Finding the strain along [111] under uniaxial stress that gives MnFe (CsCl type) its target uniaxial stress

We look for the strain along [111] under uniaxial stress that gives MnFe (CsCl type) a uniaxial stress of −7.81 GPa, to within 1.00 GPa, using MACE-MPA-0 in MACE 0.3.16. The setup allows runs at -3, -1.5, +1.5 and +3 % and at no other settings.

At −3 % the calculation returns −10.94 GPa. We know that more stretching needs more tensile stress. With the value too low, the next setting is +1.5 %, and it returns 4.35 GPa. The linear estimate from the last two runs points to −2.1 %. We run at −1.5 %, the closest setting we have, and get −5.03 GPa. The target of −7.81 GPa lies between the results for −3 % and −1.5 %, which are neighbouring settings, but neither result falls within the tolerance. The closest is −1.5 %, with −5.03 GPa. A straight line between the two results reaches the target at about −2.2 %. The search ends without a match.